Finding which of the 14 crystals that contain carbon has an elastic constant C44 of 152.92 GPa, within 6.00 GPa, meant calculating the candidates one after the other, which I did with PET-OMat-S in UPET 0.3.1.

The following table gives the formation energy of all the candidates, as found in earlier calculations.

```
candidate    structure  formation energy (eV/atom)
Ge2Pb3C           P3m1                       0.773
ZrHf4C5         I4/mmm                      -0.986
Ti3Al2W3C4       P-3m1                      -0.501
ScAuC           P6_3mc                       0.076
Ta5W2C7           R-3m                      -0.376
HfTi2CN2         P-3m1                      -1.523
ZrV2C3          I4/mmm                      -0.467
Mn6AlAgC2       P4/mmm                      -0.098
HfW4C5            R-3m                      -0.027
Ge4SnC            P3m1                       0.519
Si3Ge2Sn2C3        R3m                       0.435
HfNbW2C3           R3m                      -0.363
ZrTiC2          P6_3mc                      -0.358
Ge7C5               R3                       0.539
```

Earlier results for crystals that contain carbon show that those with a higher formation energy mostly have a lower elastic constant C44, and I used this to guide the choice.

My first choice was HfNbW2C3, and its elastic constant C44 turned out to be 44.92 GPa. That is too low, so next I took a crystal with a lower formation energy: HfTi2CN2, whose formation energy is -1.523 eV/atom. It gave 172.17 GPa. Since the result was above the target, I moved to ZrHf4C5, with a higher formation energy of -0.986 eV/atom, and got 151.21 GPa. That makes this crystal the one being looked for, and the search stops here.